The question here is at which strain along [1-100] under uniaxial stress the density of HfTaSeS3 (P3m1) comes to 7.214 g/cm³, to within 0.005 g/cm³. Calculations with PBE+D3(BJ) in the unnamed plane-wave code are used to find it. Keep in mind that runs are possible at -2.25, -1.5, -0.75 and 0 % and at no other settings.

A first run at 0 % gives a value of 7.176 g/cm³.

We know that stretching a crystal usually lowers its density. With the current value too low, this points to -0.75 % as the next setting, and the run there gives 7.211 g/cm³. With this, the target of 7.214 g/cm³ is met within the tolerance, and we stop.